Which of 15 crystals that contain selenium has a density of 6.2 g/cm³, within 0.1 g/cm³? The density is calculated for one candidate at a time with r2SCAN in VASP 6.6.1. The mean atomic mass of each candidate is already known and is listed below.

```
candidate      structure  mean atomic mass (u)
Mg2Zn2SeS3            Cm                    44
MgCd2Se3            P3m1                    81
FeCo2Se4            C2/m                    70
CdHg5Te2Se2S2         C2                   133
Mg5ZnSe6            Cmmm                    55
NiSe            P4_2/mmc                    69
Cd5Te3Se2             Cm                   110
MgCdHg2SeS3           Pm                    89
Tl2SeBr6           Fm-3m                   107
Cd5TeSe2S2         I-4m2                    91
Te3Se5             Pm-3m                    97
ZrSnSe4             Cmmm                    88
ZrHfSe4               Pc                    98
HfTiTe2Se2          P2/m                   107
Al3GaSe6              Cm                    62
```

In earlier results for crystals that contain selenium, those with a higher mean atomic mass have mostly shown a higher density. The search makes use of this.

1. Mg5ZnSe6 is taken first. Its density is 4.5 g/cm³.
2. The result falls short of the target. The next candidate is therefore Te3Se5, whose mean atomic mass is higher at 97 u, and it yields 6.2 g/cm³.

The result falls within the tolerance of the target, so this is the crystal being sought.